A target minimum direct gap among crystals that contain zinc

Among 13 crystals that contain zinc, we look for a minimum direct gap of 2.045 eV with a tolerance of 0.100 eV. The minimum direct gap of each candidate is calculated with LDA in CP2K 2026.2, one at a time. The table below lists the volume per atom for each candidate. These values come from earlier calculations.

```
candidate,structure,volume per atom (Å³)
Mg2Zn2Te3Se,Fmm2,28.397
Zn5CdTe6,P31m,28.284
ZnGeN2,P2_1/c,11.549
ZnSnO2,Cm,15.490
Zn2GaIn3O8,Cm,12.111
ZnCdTe2,P-4m2,30.325
MgZnO2,Pm,11.643
Mg6ZnCdSe8,C2/m,20.160
Zn2GaCuS4,I-42m,18.279
ZnO,rock salt,9.462
Ti2ZnCdO6,R3,10.656
V2ZnO6,C2/m,10.395
ZnCdC2O6,R-3,10.037
```

Among crystals that contain zinc, a larger volume per atom mostly goes with a smaller minimum direct gap, as earlier results show. We use this to choose among the candidates.

Candidate 1 is MgZnO2, with a calculated minimum direct gap of 1.804 eV. The result is below the target. The next choice is a crystal with a smaller volume per atom: ZnCdC2O6, at 10.037 Å³. It gives 4.111 eV. From the last two results, a straight line points to a volume per atom near 11.475 Å³. ZnGeN2 is nearest among those left, with 11.549 Å³, and gives 2.023 eV. The target is met by ZnGeN2, with 2.023 eV.